Finding a set elastic constant C44 among crystals of space group R3m that contain silver

This entry searches 8 crystals of space group R3m that contain silver for one with an elastic constant C44 of 37.52 GPa, within 1.00 GPa. Candidates are calculated one by one with SevenNet-0 in SevenNet 0.13.0.

Formation energy for each candidate, from earlier calculations:

```json
[
  {"candidate": "YAgSO", "formation energy (eV/atom)": -1.7173},
  {"candidate": "AlAgSeO", "formation energy (eV/atom)": -1.0980},
  {"candidate": "YAgSeO", "formation energy (eV/atom)": -1.6320},
  {"candidate": "Cu3AgPt", "formation energy (eV/atom)": 0.0251},
  {"candidate": "Al2CuAg", "formation energy (eV/atom)": -0.0465},
  {"candidate": "Co2CuAg", "formation energy (eV/atom)": 0.1772},
  {"candidate": "CrAgTeSe", "formation energy (eV/atom)": -0.2755},
  {"candidate": "YAgTeO", "formation energy (eV/atom)": -1.4535}
]
```

The choice follows a trend seen in earlier results for crystals of space group R3m that contain silver. There, a higher formation energy mostly means a higher elastic constant C44.

Starting with YAgSO gives an elastic constant C44 of 13.74 GPa. Too low. Next is a crystal with a higher formation energy, Al2CuAg at -0.0465 eV/atom. Result: 38.06 GPa. This is the one that was looked for, with the target of 37.52 GPa met.